Suppose we need CdHg3Br8 (P-42m) with a band gap of 1.489 eV, within 0.004 eV. Which biaxial strain in the (001) plane achieves this? Calculations with PBE+D3(BJ) in VASP will tell. Calculations are available only at the following settings: -2, -1, 0, +1 and +2 %.

A first calculation at +2 % returns 1.438 eV.

Since the opening run sat at an end of the available settings and fell short of the target, the search can move in one direction only. The next candidate is +1 %, which yields 1.468 eV.

Drawing a straight line through the last two points gives an estimate of about +0.3 %. We run the nearest setting, 0 %, and get 1.491 eV.

That value lies close enough to the target of 1.489 eV, and the search stops after three runs.